## Isotropic strain needed for a chosen volume per atom in CaSe (rock salt)

Target: a volume per atom of 24.1 Å³ for CaSe (rock salt), within 0.1 Å³. I vary the isotropic strain and calculate with PBEsol, using the unnamed plane-wave code. I can only run the calculation at -3, -2.5, -2, -1.5, -1, -0.5, 0, +0.5, +1, +1.5, +2 and +3 %.

At 0 % the result is 25.3 Å³. I need to correct a value that is too high. Given that a stretched lattice has more volume per atom, the setting to try is −2.5 %. It yields 23.4 Å³. From a straight line through the last two runs: about −1.58 %. Next run at −1.5 %, the closest I can use. Result: 24.1 Å³. This is close enough to 24.1 Å³. The search ends after three runs.

The table lists every run so far, in the order of execution.

```
strain (%),volume per atom (Å³)
0,25.3
-2.5,23.4
-1.5,24.1
```